The mean nearest-neighbour distance of Li3Sb (Fm-3m) was to be brought to 2.821 Å, within 0.003 Å, by choosing the strain along [111] under uniaxial stress. Each run used MACE-MPA-0 in MACE. Runs were possible only at -2.25, -1.5, -0.75 and 0 %.

A first calculation at 0 % returned 2.840 Å. The last value came out too high. As stretching a crystal usually moves its atoms apart, the appropriate side was clear, and −1.5 % produced 2.797 Å. A linear estimate from the last two runs put the target near −0.66 %. The run at −0.75 %, the closest setting available, gave 2.819 Å. This was close enough to 2.821 Å to end the search. In total it took three runs.